At what biaxial strain in the (0001) plane does MgZnO2 (R3m) reach a band gap of 4.09 eV, to within 0.01 eV? Calculations with PBE0 in VASP can settle this. Before these calculations, the structures had been relaxed with a different method, r2SCAN. Only the following settings are available for the runs: -1.2, 0, +1.2 and +2.4 %.

The first run, at +1.2 %, gives 4.04 eV.

This falls short of the target. To find out which way to move, the next run is at +2.4 %, and it comes out at 3.99 eV.

Drawing a straight line through the last two points puts the target near 0.0 %. The closest setting I can use is 0 %, and it gives 4.08 eV.

The result is within the tolerance around the target, which ends the search after three runs.

The table below lists every run from above in the order it was carried out.

| strain (%) | band gap (eV) |
|---|---|
| 1.2 | 4.04 |
| 2.4 | 3.99 |
| 0 | 4.08 |